This section seeks the biaxial strain in the (001) plane for which Ga2AsP (P-4m2) attains an elastic constant C33 of 111.3 GPa, allowing a deviation of 0.8 GPa. The elastic constant C33 is calculated with PBEsol using Quantum ESPRESSO. Runs were possible at 0, +0.75, +1.5 and +2.25 % only, and the discussion below is confined to these settings.

A first run is made at 0 %, yielding 122.4 GPa.

An extreme setting was chosen for the first run, and the result exceeds the target. Consequently the search is confined to one side of the range. The next run, at +0.75 %, returns 116.0 GPa.

A linear estimate based on the last two runs places the target near +1.30 %. The closest setting that can be used is +1.5 %, and there the result is 110.8 GPa.

This lies within the tolerance, and the search therefore ends after three runs.